## Tuning the band gap of CdS (zinc blende) by thickness of a film with (110) faces

At which thickness of a film with (110) faces does CdS (zinc blende) reach a band gap of 1.53 eV, within 0.01 eV? We determine this by PBEsol calculations with Quantum ESPRESSO. The runs can only be carried out at the following settings: 6.2, 8.2, 10.3 and 12.4 Å.

The first run, at 12.4 Å, gives 1.45 eV. The first run used a setting at one end of the available range, and its result came out too low. Only settings on one side are left to try, so the next run uses 10.3 Å. It gives 1.52 eV. That is close enough to the target, and no further run is needed.